## Candidates among crystals of three elements with a prescribed transverse speed of sound

To find a crystal with a transverse speed of sound of 5.0 km/s (tolerance 0.2 km/s) among 9 crystals of three elements, we calculated candidates individually with PBE in the unnamed plane-wave code.

Earlier calculations provide the volume per atom for every candidate, as given below.

```
candidate  structure  volume per atom (Å³)
CaNi3C         Pm-3m                  12.4
Ag2CS3        Cmc2_1                  20.4
ZrSi3O8         P2/m                   9.2
YAl5N6          C2/m                   9.6
ScInN2         Fd-3m                  12.3
InAsO4          Cmmm                  11.5
Ge3SnF8           C2                  18.9
RuBiO3           R3c                  12.3
ScIn2N3       Cmc2_1                  15.5
```

The choice of the next candidate was based on earlier results for crystals of three elements, in which a larger volume per atom mostly accompanies a lower transverse speed of sound. For RuBiO3, the first candidate, the calculated transverse speed of sound is 2.3 km/s. Being too low, the value calls for a smaller volume per atom. For ZrSi3O8, with 9.2 Å³, the result is 5.8 km/s. From the last two results, a straight line meets the target at a volume per atom of roughly 9.9 Å³. Among those left, YAl5N6 is nearest with 9.6 Å³, and its result is 5.7 km/s. Being too high, the value calls for a larger volume per atom. For InAsO4, with 11.5 Å³, the result is 3.4 km/s. With the results in hand and the search rule applied, the wanted crystal is expected to have a volume per atom between 9.6 Å³ and 11.5 Å³. Among the candidates not yet tried, none lies in that range, and the search therefore ends here. The closest value was found for YAl5N6, namely 5.7 km/s.